Using PBE in VASP, I searched for the pressure at which the density of GaCo4AuS8 (F-43m) equals 5.72 g/cm³, within a tolerance of 0.02 g/cm³. Runs are possible only at the following settings: 0, 2, 4 and 8 GPa.

The first run, at 0 GPa, gave 5.53 g/cm³. It is known that pressure raises the density. As the value was too low, the next run used 2 GPa, and the result was 5.63 g/cm³. A linear estimate from the last two runs places the target at about 3.8 GPa. I ran the nearest available setting, 4 GPa, and obtained 5.72 g/cm³. As this is within the tolerance, no further runs were needed. The search took three runs in total.